# Setting the mean nearest-neighbour distance of WSe2 (P6_3/mmc) by adjustment of the share of Se replaced by Te

To find the share of Se replaced by Te that brings the mean nearest-neighbour distance of WSe2 (P6_3/mmc) to 2.57 Å within 0.01 Å, a series of rVV10 calculations was run in the unnamed code. Calculations are, however, available only at 0, 12.5, 62.5, 75 and 100 %, so the answer must be drawn from these settings alone.

The first run, at 100 %, gives 2.77 Å. 75 % is taken next, because the first run, made at the outermost setting, returned a value that was too high and so left only one direction open. The value at 75 % is 2.67 Å. A linear estimate from the last two points places the target near 50 %, so the next run is at 62.5 %, the closest setting available. It gives 2.66 Å. Since the previous step fell short, the setting is advanced to 12.5 %, where the result is 2.59 Å. The direction was correct and the distance insufficient. A run at 0 %, further along, gives 2.57 Å. With the target met to within the tolerance, nothing further is required.